The density of states near the Fermi level is to be calculated with mBEEF in VASP, one crystal at a time, until one of 10 crystals that contain palladium is found with a value of 0.328 states/eV per atom, within 0.010 states/eV per atom. Before the search starts, the volume per atom of the candidates is already available from earlier calculations. The values are collected here.

```json
[
  {"candidate": "InPd3", "structure": "Cu3Au type", "volume per atom (Å³)": 15.814},
  {"candidate": "PdGe", "structure": "zinc blende", "volume per atom (Å³)": 21.591},
  {"candidate": "Al3Pd2", "structure": "P-3m1", "volume per atom (Å³)": 15.658},
  {"candidate": "In2Au2Pd", "structure": "P-3m1", "volume per atom (Å³)": 20.091},
  {"candidate": "PdGe", "structure": "Pnma", "volume per atom (Å³)": 15.756},
  {"candidate": "TaPd", "structure": "P4/nmm", "volume per atom (Å³)": 16.010},
  {"candidate": "Ti2MnAl2FePd2", "structure": "P-4m2", "volume per atom (Å³)": 13.547},
  {"candidate": "AgPd", "structure": "Pmmn", "volume per atom (Å³)": 16.021},
  {"candidate": "PdGe", "structure": "NiAs type", "volume per atom (Å³)": 16.442},
  {"candidate": "Cu3Pd", "structure": "P6_3/mmc", "volume per atom (Å³)": 12.266}
]
```

Among crystals that contain palladium, a larger volume per atom has mostly gone together with a higher density of states near the Fermi level in earlier results. The search uses this as a guide.

Starting with AgPd, the calculated density of states near the Fermi level is 0.541 states/eV per atom.

The result lies above the target, which points to a smaller volume per atom. The next candidate is Cu3Pd, with 12.266 Å³, and it gives 0.327 states/eV per atom.

The deviation is within the tolerance. The crystal sought has therefore been found after two runs.